Among 14 films with (11-20) faces, the aim is to find one with a band gap of 1.5 eV, within 0.1 eV, calculating one candidate at a time with PBEsol+D3(BJ) in SIESTA 5.4.2.

The table below lists the mean nearest-neighbour distance of each candidate, taken from earlier calculations.

| candidate | crystal structure | film | mean nearest-neighbour distance (Å) |
|---|---|---|---|
| Sr2IN(11-20) | R-3m | 7.9 Å | 2.64 |
| Cd2HgS3(11-20) | P3m1 | 8.3 Å | 2.47 |
| LaAgF4(11-20) | R-3m | 4.1 Å | 2.21 |
| Zn2AsBr(11-20) | R3m | 4.1 Å | 2.38 |
| AlInP2(11-20) | R3m | 4.0 Å | 2.37 |
| MgHgS2(11-20) | R3m | 4.1 Å | 2.41 |
| CdS(11-20) | wurtzite | 4.1 Å | 2.45 |
| RbLaF4(11-20) | R-3m | 8.3 Å | 2.38 |
| CdZnS2(11-20) | P3m1 | 5.9 Å | 2.35 |
| Zn3Cd2S5(11-20) | R3m | 3.9 Å | 2.31 |
| KBiS2(11-20) | R-3m | 4.2 Å | 2.69 |
| MgZnO2(11-20) | P3m1 | 8.2 Å | 1.93 |
| ZnCdSe2(11-20) | R3m | 8.3 Å | 2.47 |
| In2S3(11-20) | R-3c | 9.9 Å | 2.53 |

For films with (11-20) faces, earlier results indicate that a larger mean nearest-neighbour distance usually comes with a smaller band gap. The search uses this as a guide.

With AlInP2(11-20) as the first candidate, the result is 1.9 eV.

Too high a result points to a larger mean nearest-neighbour distance, and MgHgS2(11-20), at 2.41 Å, is calculated next, yielding 2.6 eV.

Against the rule of thumb, MgHgS2(11-20) lands further from the target, which shows that mean nearest-neighbour distance alone does not decide the outcome. The search goes on. To bring the value down, the next candidate is In2S3(11-20), whose mean nearest-neighbour distance is larger at 2.53 Å. The result is 0.5 eV.

With the value too low, CdS(11-20) follows, having a smaller mean nearest-neighbour distance of 2.45 Å. It gives 2.6 eV.

The result is too high, so the next candidate should have a larger mean nearest-neighbour distance: Cd2HgS3(11-20), at 2.47 Å, which gives 1.5 eV.

Here the tolerance is met, and this crystal is the one that was looked for.